The aim of this part of the work was to locate the strain along [001] under uniaxial stress for which the minimum direct gap of BaTi2PbO6 (Pmm2) equals 2.253 eV within a tolerance of 0.009 eV. The calculations were carried out with PBEsol in Quantum ESPRESSO. Since runs are possible only at -2, -1, 0, +1 and +2 %, the answer is restricted to these values.

The search started from 0 %, which gives a value of 2.161 eV. The value is below the target, but a single point cannot reveal which way to move, so a further calculation at +1 % was performed. It gives 2.208 eV.

Drawing a straight line through the last two points suggests that the target is reached at roughly +2.0 %. At the nearest available setting, +2 %, the calculation yields 2.257 eV. This is close enough to the target of 2.253 eV to fall within the tolerance, which ended the search.